The search covers 14 crystals that contain titanium, with the goal of a density of 5.870 g/cm³ within 0.300 g/cm³. One candidate at a time is calculated with AM05, run in VASP. The following table lists the candidates together with their known mean atomic mass.

| candidate | mean atomic mass (u) |
|---|---|
| Ti5Ru3 (P4/mmm) | 67.82 |
| TiCo2Mo (Cmmm) | 65.42 |
| TiCoGe (P-62m) | 59.81 |
| Sr2TiPbO6 (P4/mmm) | 52.63 |
| Ba2TiPbO6 (P4/mmm) | 62.57 |
| Ti2AlC (R-3m) | 33.68 |
| BaTiO3 (P4mm) | 46.64 |
| TiGeSnC (P3m1) | 62.80 |
| TiAl2CoNi2 (Amm2) | 46.36 |
| Ti3GeC2 (P6_3/mmc) | 40.04 |
| TiAl (CsCl type) | 37.42 |
| Ti5Ir3 (P4/mmm) | 102.00 |
| TiTaMo2 (P4mm) | 105.18 |
| TiNb2CN2 (Amm2) | 45.62 |

Earlier results for crystals that contain titanium show that those with a higher mean atomic mass mostly have a higher density. This trend guides the choice of the next candidate.

Starting with TiAl, we obtain 3.956 g/cm³. Since the last result is too low, TiCoGe is chosen next for its higher mean atomic mass of 59.81 u. The calculation gives 7.484 g/cm³. A straight line through the last two results puts the target at a mean atomic mass of about 49.57 u. Of the candidates left, BaTiO3 (46.64 u) comes nearest, and it gave 6.068 g/cm³. This crystal meets the requirement, and the search is complete after three runs.